Finding the biaxial strain in the (100) plane that gives B3PN2 (Imm2) a target mean nearest-neighbour distance

At what biaxial strain in the (100) plane does the mean nearest-neighbour distance of B3PN2 (Imm2) come to 1.680 Å, within 0.003 Å? To find out, we ran r2SCAN calculations in VASP 6.6.1 at several settings. Because runs can only be done at 0, +1.2, +2.4 and +3.6 %, the question has to be settled at one of these settings.

The first run, at 0 %, gives 1.643 Å. Our current value is too low. Physics points the way here: stretching a crystal usually moves its atoms apart. Following that, we moved to +2.4 % and obtained 1.678 Å. With that, the result sits within the tolerance of the target, and the search closes after two runs.